Finding the thickness of a film with (100) faces that gives IrSi (Pnma) a chosen density of states near the Fermi level

Our goal: tune the thickness of a film with (100) faces until the density of states near the Fermi level of IrSi (Pnma) comes to 0.53 states/eV per atom, to within 0.01 states/eV per atom. Each run is a PBE calculation done in GPAW with local orbitals. The settings we can run are 8.4, 11.1, 13.9 and 16.7 Å, and those are the only ones available to us.

Starting at 8.4 Å, we get 0.63 states/eV per atom.

Since the first run sat at one end of the range and its value was already too high, there is only one direction left to go. So we move to 11.1 Å, which gives 0.62 states/eV per atom.

The direction was right, the step was too small. So we continue to 13.9 Å and get 0.56 states/eV per atom.

Closer, but not there yet. Going further, to 16.7 Å, gives 0.53 states/eV per atom.

That is within the tolerance of the target, so the search ends here.